For ScGaCu2O4 (P-3m1), the pressure is varied until the minimum direct gap reaches 1.776 eV within 0.020 eV. Each run is a PBEsol calculation in the unnamed plane-wave code. The data set covers 0, 3, 6 and 12 GPa and no intermediate settings.

The first run, at 0 GPa, gives 1.542 eV.

With the first run at an extreme setting and a result below the target, there is no room to go further out. The search continues with 6 GPa and obtains 1.764 eV.

With the target of 1.776 eV met within the tolerance, the search ends.